At which share of S replaced by Te does the volume per atom of GaCuS2 (I-42d) reach 22.2 Å³, within 0.4 Å³? This is answered with r2SCAN+rVV10+SOC calculations in the unnamed code. Calculations can be carried out only at the following settings: 0, 25, 50, 75 and 100 %.

At 25 %, the first run gives 20.3 Å³. This is too low, and one run does not show which way to go, so a second run is made at 50 %. It gives 22.3 Å³. That result lies within the tolerance, so the search stops here after two runs. For exactly 22.2 Å³, interpolation between runs gives about 48.7 %.